Among 11 crystals of space group F-43m, which one has a minimum direct gap of 1.892 eV to within 0.100 eV? I find out by calculating candidates one by one with r2SCAN, in VASP. I list the formation energy of each candidate as found in earlier calculations.

```
candidate	formation energy (eV/atom)
BeMoO4	-2.404
TaAlAgIr	-0.322
ZrSiO4	-3.245
CsKScAgCl6	-2.045
MgAl4CdO8	-3.009
CsInMoS4	-0.581
SrLiZrNbO6	-3.145
Mg4TiSnO8	-2.867
MgIn4CdTe8	-0.485
GeSnO4	-1.495
SrMgHfTiO6	-3.217
```

I choose candidates with the help of earlier results for crystals of space group F-43m: in these, the formation energy and the minimum direct gap mostly move in opposite directions, so a higher formation energy points to a smaller minimum direct gap. CsKScAgCl6 comes first and gives 3.582 eV. To bring the value down I take MgIn4CdTe8, whose formation energy of -0.485 eV/atom is higher. It yields 0.538 eV. Drawing a straight line through the two latest results, I expect the target at a formation energy of roughly -1.179 eV/atom. Among those left, GeSnO4, at -1.495 eV/atom, is nearest, and I obtain 2.802 eV. Too high. I therefore pick CsInMoS4, whose formation energy is higher at -0.581 eV/atom, and obtain 1.347 eV. The search ends without a match. From the results so far and the rule that guided the search, the wanted crystal should have a formation energy between -1.495 eV/atom and -0.581 eV/atom, but none of the untried candidates falls in that range. The closest result was that of CsInMoS4, at 1.347 eV.